The mean nearest-neighbour distance of Cr2WSi6 (C222) is to be brought to 2.4323 Å, within 0.0009 Å, by choosing the biaxial strain in the (001) plane. Calculations use MACE-MPA-0+D3(BJ) in MACE 0.3.16. Only the settings -1, 0, +1 and +2 % are available for calculation.

Run 1 is at 0 % and gives 2.4378 Å.

This value is too high. One run does not show which way to move, so a second run is made at +1 %. It gives 2.4320 Å.

This is within the tolerance. The search is complete.